A survey of crystals of space group Cmmm for a prescribed density

Among 11 crystals of space group Cmmm, a crystal is sought with a density of 19.3 g/cm³, within a tolerance of 0.6 g/cm³. The density of each candidate is calculated in turn with LDA, using GPAW. The mean atomic mass of each candidate, already known, is listed in the following table.

```
candidate  mean atomic mass (u)
VMnO4                        28
ZrSnO4                       46
TiTaAl6                      49
LiGaBr4                      66
NiPd3Si8                     50
K2WPbF12                     44
VCoTe4                      103
CoRu                         80
TaW                         182
TaW3                        183
VAl                          39
```

Earlier results for crystals of space group Cmmm show that those with a higher mean atomic mass mostly have a higher density, and this guides the choice of candidates.

1. NiPd3Si8 is calculated first and gives 5.6 g/cm³.
2. Being too low, this value points to a crystal with a higher mean atomic mass. TaW, with 182 u, is calculated next and gives 18.8 g/cm³.

This crystal is therefore the one sought, and the search ends.